We look for the pressure at which Sb (R-3m) has a lattice parameter c of 10.9463 Å. A difference of 0.0100 Å is allowed. The runs use PBEsol in the unnamed code. The available settings are 0, 0.5, 1 and 2 GPa. Runs at any other setting are not possible.

The first run, at 0 GPa, gives 11.0739 Å. With the value too high, and knowing that pressure usually shortens the lattice parameters, we choose 1 GPa. This run gives 10.9420 Å. That is within the tolerance, so the search stops here.